Determination of the biaxial strain in the (110) plane at which InAgS2 (I-42d) attains a specified density

The biaxial strain in the (110) plane at which the density of InAgS2 (I-42d) reaches 4.642 g/cm³, within 0.010 g/cm³, is sought. It is determined by calculations with PET-OMat-S in UPET 0.3.1. Only the settings 0, +1, +2 and +3 % can be used for runs.

Starting at 0 %, the calculation yields 4.721 g/cm³.

A value that is too high has been obtained up to this point. Given that stretching a crystal usually lowers its density, the next run is made at +1 %. The result is 4.672 g/cm³.

A linear estimate from the last two results places the target near +1.6 %. The closest setting available is +2 %, which yields 4.624 g/cm³.

Between the neighbouring settings +1 % and +2 % no further setting is available, and the target of 4.642 g/cm³ falls between their results. Neither result is within the tolerance. The best approximation is 4.624 g/cm³, obtained at +2 %. By interpolation along a straight line, the target would be reached at about +1.6 %.

The calculations referred to above are collected in the table that follows, listed in sequence.

| strain (%) | density (g/cm³) |
|---|---|
| 0 | 4.721 |
| 1 | 4.672 |
| 2 | 4.624 |